The goal is a lattice parameter c of 12.555 Å for TiMoSe4 (P-6m2), with a tolerance of 0.004 Å, and the setting we vary is the share of Mo replaced by W. Each run is a PBE+D3(BJ) calculation in the unnamed code. The set of possible runs is limited to 0, 33.3, 66.7 and 100 %.

Our first setting is 33.3 %, and it gives 12.530 Å. That's too low, but one run doesn't tell us which way to go, so we try 0 % next. It gives 12.500 Å.

If we draw a straight line through the last two runs, it reaches the target at about 61 %. The nearest setting we can use is 66.7 %, and that gives 12.557 Å. So the result falls within the tolerance, and the search is finished after three runs.

The runs from the steps above are collected in the table below, in order.

```
share replaced (%)   c (Å)
33.3                12.530
0                   12.500
66.7                12.557
```